We search 8 crystals of space group R-3m that contain tungsten for a basal-plane product of resistivity and mean free path of 9.425 ×10⁻¹⁶ Ω m², allowing 0.200 ×10⁻¹⁶ Ω m². One candidate at a time is calculated with r2SCAN in the unnamed code. From earlier calculations, the candidates have the following volumes per atom:

| candidate | volume per atom (Å³) |
|---|---|
| W4Mo | 15.849 |
| W3N2 | 11.342 |
| Nb2W3 | 16.642 |
| Re2W3 | 15.464 |
| WB2 | 9.126 |
| W3Mo2 | 15.803 |
| NbW4 | 16.244 |
| Ta2W3 | 16.616 |

Guide for the search: in earlier results for crystals of space group R-3m that contain tungsten, a larger volume per atom mostly came with a larger basal-plane product of resistivity and mean free path.

We start with Re2W3 and obtain 5.808 ×10⁻¹⁶ Ω m².

The value falls short of the target. A crystal with a larger volume per atom is next, Nb2W3 with 16.642 Å³, and it gives 9.529 ×10⁻¹⁶ Ω m².

The match is within the tolerance, so the search over crystals is complete.